## On the biaxial strain in the (001) plane required for a given in-plane stress of TiN (rock salt)

This section seeks the biaxial strain in the (001) plane that brings the in-plane stress of TiN (rock salt) to 7.40 GPa within 0.90 GPa, using a series of GFN1-xTB calculations in tblite. The set of settings at which calculations were possible is limited to -3, -1.5, +1.5 and +3 %.

The starting point is -1.5 %, for which the calculation returns -6.15 GPa.

The value obtained so far is too low. Since more stretching needs more tensile stress, the next run uses +3 %, which gives 9.86 GPa.

Since the results at -1.5 % and +3 % bracket the target, a run is made at +1.5 %, which lies between them. The value obtained is 5.31 GPa.

No available setting meets the target. The target of 7.40 GPa lies between the results for the neighbouring settings +1.5 % and +3 %, yet neither result falls within the tolerance. The closer of the two is +1.5 %, with 5.31 GPa. Linear interpolation between them reaches the target at approximately +2.2 %.